This example shows how to search for the strain along [010] under uniaxial stress that brings the minimum direct gap of HfO2 (Pca2_1) to 4.559 eV, within 0.005 eV. Each run is a PBEsol calculation in Quantum ESPRESSO 7.5. Runs are possible at -2.4, -1.6, -0.8 and 0 %, and at no other settings in between or beyond these.

We begin at 0 %, which gives 4.666 eV.

Our first run sat at one end of the range of settings, and the value it gave was too high. The only way forward is towards the other end, so we try −1.6 % next and obtain 4.602 eV.

The last two runs define a straight line, which crosses the target near −2.68 %. The closest setting on offer is −2.4 %. It gives 4.558 eV.

This is within the tolerance, so the search ends here.